## Finding the strain along [11-20] under uniaxial stress that gives Al2AsP (P3m1) a set volume per atom

The task: find the strain along [11-20] under uniaxial stress that gives Al2AsP (P3m1) a volume per atom of 21.243 Å³, within 0.007 Å³. We calculate with LDA in the unnamed code. We restrict the search to the settings we can compute, which are 0, +0.5, +1 and +1.5 %.

We start at +0.5 %. The result is 21.193 Å³.

Here stretching a crystal usually gives it more volume. Our result is too low, so +1 % is the sensible next step. It yields 21.242 Å³. This is close enough. We end the search here.